Crystals of space group Im-3m: a search on elastic constant C44

This page tracks a search among 9 crystals of space group Im-3m. The goal is an elastic constant C44 of 111.2 GPa, give or take 0.8 GPa. Candidates are calculated one by one with EAM in LAMMPS 22 Jul 2025.

Earlier calculations cover the volume per atom of each candidate. The values are collected in this table.

\begin{tabular}{lr}
\hline
candidate & volume per atom (Å³) \\
\hline
Ta3Mo5 & 16.39 \\
Fe7W & 12.09 \\
Fe4Co3Ni & 11.41 \\
Au7W & 17.29 \\
AgMo7 & 15.94 \\
TaAg4W3 & 16.79 \\
Fe5Mo3 & 13.12 \\
Ti5W3 & 16.84 \\
Fe4Co3Pd & 11.82 \\
\hline
\end{tabular}

Among crystals of space group Im-3m, a larger volume per atom mostly goes with a lower elastic constant C44. This comes from earlier results. It helps us pick the next candidate. Candidate 1 is TaAg4W3. It gives 123.7 GPa. The result is above the target. The next candidate should have a larger volume per atom. We take Au7W, whose volume per atom is 17.29 Å³, and get 61.5 GPa. From a linear estimate, the target sits at a volume per atom of about 16.89 Å³. Ti5W3 (16.84 Å³) is the closest candidate left. We get 111.5 GPa. This is the crystal the search was after. It took three runs to find it.